The aim is to identify which of 10 crystals of two elements has a minimum direct gap of 6.12 eV, to within 0.09 eV. The minimum direct gap is calculated with AM05 in VASP, one candidate at a time. The calculations were performed on crystal structures that had first been relaxed with r2SCAN. The following table lists the known mean atomic mass of each candidate.

| candidate | structure | mean atomic mass (u) |
|---|---|---|
| CdP4 | P2_1/c | 47.26 |
| ZrO2 | P2_1/c | 41.07 |
| Ga2S3 | Cc | 47.13 |
| CdCl2 | Pbcn | 61.10 |
| ZrO2 | I4_1/amd | 41.07 |
| TiO2 | P3_121 | 26.62 |
| ZnS | P6_3mc | 48.72 |
| Ga2O3 | R-3c | 37.49 |
| CaF2 | P6_3/mmc | 26.02 |
| SeO2 | P2_12_12_1 | 36.99 |

As earlier results for crystals of two elements show, those with a higher mean atomic mass mostly have a smaller minimum direct gap, and this relationship informs the order in which candidates are examined.

Starting with Ga2O3, the calculated minimum direct gap is 3.04 eV. This value is too low, so a crystal with a lower mean atomic mass is considered next: CaF2, whose mean atomic mass is 26.02 u. It gives 6.08 eV. This crystal is therefore the one that was sought, and the search ends after two runs.